## Searching crystals of space group P4/mmm that contain nitrogen for a target Young's modulus

Here the task is to find, among 12 crystals of space group P4/mmm that contain nitrogen, a crystal with a Young's modulus of 239.3 GPa, within 10.0 GPa. The Young's modulus is calculated in UPET with PET-OMat-S, candidate by candidate.

For each candidate the formation energy is already known from earlier work of this kind and appears in the table that follows.

```json
[
  {"candidate": "Zr2TiTaN4", "formation energy (eV/atom)": -1.552},
  {"candidate": "V2SiN", "formation energy (eV/atom)": -0.076},
  {"candidate": "Ni2CN", "formation energy (eV/atom)": 0.823},
  {"candidate": "GaInCo6N2", "formation energy (eV/atom)": -0.126},
  {"candidate": "Lu3InN4", "formation energy (eV/atom)": -1.390},
  {"candidate": "Y3InN4", "formation energy (eV/atom)": -1.268},
  {"candidate": "ZrMoN2", "formation energy (eV/atom)": -0.963},
  {"candidate": "GaInSbN", "formation energy (eV/atom)": 0.656},
  {"candidate": "GaAlN2", "formation energy (eV/atom)": -0.629},
  {"candidate": "Mn6Cd2CN", "formation energy (eV/atom)": -0.057},
  {"candidate": "LuAlN2", "formation energy (eV/atom)": -1.282},
  {"candidate": "Ti3NbN4", "formation energy (eV/atom)": -1.554}
]
```

Among crystals of space group P4/mmm that contain nitrogen, a higher formation energy has mostly gone together with a lower Young's modulus in earlier results, and the choice of candidates follows this trend. The first candidate is Lu3InN4, whose Young's modulus comes out as 287.7 GPa. Since the value is too high, Y3InN4 is chosen next for its higher formation energy of -1.268 eV/atom. It yields 249.4 GPa. To bring the value down, a crystal with a higher formation energy is needed. ZrMoN2, with -0.963 eV/atom, gives 244.8 GPa. This crystal meets the target, and the search ends after three runs.